Adjusting pressure to reach a set minimum optical phonon frequency for CuSn (NiAs type)

Aim: find the pressure at which CuSn (NiAs type) has a minimum optical phonon frequency of 125.92 cm⁻¹, within 0.80 cm⁻¹. Calculations with PBEsol in VASP. Settings that can be run are limited to 0, 2, 4 and 6 GPa.

Initial setting 0 GPa. Result: 114.91 cm⁻¹.

The starting setting was the end of the available range, and its value was too low. The search can move in one direction only. Next: 4 GPa, giving 125.64 cm⁻¹. That meets the target 125.92 cm⁻¹ within tolerance. Search stopped after two runs.